Control of the formation energy of SiO2 (P6_322) through the share of Si replaced by Sn

At which share of Si replaced by Sn does the formation energy of SiO2 (P6_322) come to -2.04 eV/atom, within 0.08 eV/atom? We answered this with PBEsol calculations in VASP 6.6.1. Only 0, 25, 50, 75 and 100 % are available as settings for the runs.

Starting at 100 %, we obtain -1.32 eV/atom. An extreme setting was tried first. It gave a value that was too high, which left settings on one side only. The second run, with 50 %, gave -2.09 eV/atom. The result is close enough to -2.04 eV/atom, so no further runs were needed. Interpolated between runs, -2.04 eV/atom is reached at about 53.2 %.